PBE calculations in SIESTA 5.4.2 are used to identify, among 10 crystals that contain gallium, a crystal whose band gap equals 1.303 eV within 0.090 eV. One candidate is calculated at a time. The geometries used here were obtained from an earlier relaxation with PBEsol. For every candidate, the mean atomic mass is already available and is listed below.

\begin{tabular}{lr}
\hline
candidate & mean atomic mass (u) \\
\hline
Al3GaO6 (R3) & 24.7 \\
Zr6Ga2Co (P-62m) & 82.9 \\
Sc3GaP4 (Cm) & 41.1 \\
Al2GaAsP2 (P3m1) & 43.4 \\
YSc2Ga3N6 (P3m1) & 39.3 \\
Sc2GaInO6 (P-3m1) & 37.0 \\
Ga3InN4 (Pm) & 47.5 \\
GaInSb2 (P3m1) & 107.0 \\
GaIn4P5 (Imm2) & 68.4 \\
Ga2RhRu (Heusler) & 85.9 \\
\hline
\end{tabular}

In previous results for crystals that contain gallium, the mean atomic mass and the band gap tend to move in opposite directions, so a higher mean atomic mass is taken to indicate a smaller band gap when candidates are selected. Al3GaO6 is calculated first and gives 4.837 eV. Since this result is too high, a crystal with a higher mean atomic mass is selected next: Ga2RhRu, with 85.9 u, which gives 0.000 eV. Taking a straight line through the preceding two results, a mean atomic mass near 69.4 u is predicted. Among the remaining crystals, GaIn4P5 (68.4 u) is nearest and yields 0.943 eV. The value falls short of the target, so a candidate with a lower mean atomic mass is chosen. For Ga3InN4 (47.5 u), 1.071 eV is obtained. As the result is too low, Sc3GaP4 is calculated next, its mean atomic mass of 41.1 u being lower. It yields 1.353 eV. This crystal is therefore the one sought, and the search was ended after five runs.